Picking out a crystal of wanted band gap from crystals of space group R3m that contain phosphorus

Among 14 crystals of space group R3m that contain phosphorus, we look for a band gap of 1.045 eV within 0.070 eV. Candidates are run one after another with HSE06 in VASP 6.6.1. The structures had been relaxed beforehand with PBEsol.

Each candidate's mean atomic mass is known beforehand and given below.

```
candidate	mean atomic mass (u)
TiCdAsP	67
Al4AsP3	34
Al4InP5	38
Al8Sb4AsP3	54
In4AsP3	78
AlBP2	25
Ga4InSbP4	64
BiP	120
GaInAsP	73
TiCdP2	56
AlIn3Sb2P2	85
Ga4AsP3	56
AlGa4As3P2	59
Sc3PO7	25
```

For crystals of space group R3m that contain phosphorus, earlier results mostly pair a higher mean atomic mass with a smaller band gap. Candidates are picked with this in mind. The first candidate is Al4InP5, with a band gap of 1.796 eV. With the result too high, we turn to Al8Sb4AsP3, which has a higher mean atomic mass (54 u). Result: 1.081 eV. With this result, the crystal that was looked for is found after two runs.